Task: find which of 10 crystals that contain copper has a maximum zone-centre phonon frequency without LO shift of 513 cm⁻¹, within 20 cm⁻¹. The maximum zone-centre phonon frequency without LO shift is calculated for one candidate at a time with SevenNet-0 in SevenNet 0.13.0. The following mean nearest-neighbour distances come from earlier calculations on the candidates.

| candidate | structure | mean nearest-neighbour distance (Å) |
|---|---|---|
| Cu2AgAu | Pmm2 | 2.71 |
| KMnCuN2 | P-4m2 | 2.10 |
| AlGaCu2O4 | Pc | 1.85 |
| AlInCu2O4 | P2/m | 1.91 |
| ScInCu2O4 | P-3m1 | 1.93 |
| AlInCu2O4 | C2/m | 1.91 |
| InNiCuPd | Pmmm | 2.66 |
| InCuAu | P6_3/mmc | 2.72 |
| Al5NiCu2Rh2 | C2/m | 2.46 |
| Zn2CuGeO4 | R3m | 1.98 |

Within crystals that contain copper, candidates with a larger mean nearest-neighbour distance have mostly shown a lower maximum zone-centre phonon frequency without LO shift in earlier results, which directs the selection.

1. The search starts with InNiCuPd, whose maximum zone-centre phonon frequency without LO shift comes out as 215 cm⁻¹.
2. The result lies below the target, so the search moves to a smaller mean nearest-neighbour distance. KMnCuN2, at 2.10 Å, gives 450 cm⁻¹.
3. From a straight line through the last two runs, the target lies near a mean nearest-neighbour distance of 1.95 Å. ScInCu2O4 (1.93 Å) is nearest among the rest and gives 701 cm⁻¹.
4. Linear estimate: mean nearest-neighbour distance of about 2.06 Å. Nearest remaining candidate: Zn2CuGeO4 (1.98 Å), giving 526 cm⁻¹.

Zn2CuGeO4 gives 526 cm⁻¹, which meets the target of 513 cm⁻¹. The search took four runs.